The aim here is to find the pressure at which ZrSiC2 (Cm) has a volume per atom of 11.89 Å³, within 0.02 Å³. The calculations use PET-OMat-S in UPET. Runs exist for 0, 1.5, 3 and 6 GPa and for no other settings.

At 0 GPa, the first result is 12.29 Å³. So far the result is too high. We know that pressure lowers the volume per atom, so the search moves to 3 GPa. That run gives 12.08 Å³.

A straight line through the last two runs reaches the target at about 5.7 GPa. The nearest available setting is 6 GPa, which gives 11.89 Å³. That counts as a match for the target, and the search ends here after three runs.